At which biaxial strain in the (100) plane does Na3BN2 (P2_1/c) attain a strain normal to the plane of -0.7 %, within 0.1 %? r2SCAN calculations in VASP 6.6.1 address this. Within this study, simulations are restricted to -1.6, -0.8, +0.8 and +1.6 %.

Starting from -1.6 %, the result is 1.0 %. At this stage the result is too high. It is known that a crystal that is stretched in a plane usually gets thinner across it. The search therefore moves to -0.8 %, which yields 0.5 %. From a straight line through the two latest results, the target lies near +1.12 %. We use +0.8 %, the closest setting, and obtain -0.7 %. Agreement with the target of -0.7 % is within the tolerance, which concludes the search after three runs.